This entry searches 16 crystals that contain selenium for one with a minimum direct gap of 1.143 eV, within 0.050 eV. Candidates are calculated one by one with GLLB-SC in GPAW. Before these calculations, all structures had been relaxed with PBE+D3(BJ).

For every candidate, the mean atomic mass is already known. It is listed below.

```
candidate,structure,mean atomic mass (u)
ZrHfSe2S2,C2/m,82.0
AgBiP2Se6,R-3,85.3
W4SeS7,Pm,86.6
MoTeSe,Pmma,100.8
Mo2SeS3,C2/m,61.2
Mo4SeS7,P3m1,57.3
SnSe2,Ibam,92.2
WMoSeS3,Pm,75.8
ZrHfSe2S2,P2/m,82.0
ScSb3Te5Se,Cm,112.7
Sb4Se3S3,Pm,82.0
Bi2Sb2Te5Se,Pm,137.8
WSeS,P3m1,98.3
PtSnSe2S2,P2/m,89.3
PtSn2Se4S2,Cm,90.3
MoSeS,R3m,69.0
```

For crystals that contain selenium, earlier results indicate that the minimum direct gap is mostly smaller where the mean atomic mass is higher. The search uses this to decide which candidate to try.

First candidate: Bi2Sb2Te5Se, with 0.478 eV.

The result is below the target. ScSb3Te5Se has a lower mean atomic mass (112.7 u) and is tried next. It gives 0.859 eV.

Linear estimate: a mean atomic mass of about 94.0 u. Nearest remaining candidate: SnSe2, with 92.2 u. Result: 2.313 eV.

The last two results, joined by a straight line, point to a mean atomic mass of about 108.7 u. MoTeSe, at 100.8 u, is the closest left. It gives 1.137 eV.

This is the one that was looked for, with the target of 1.143 eV met.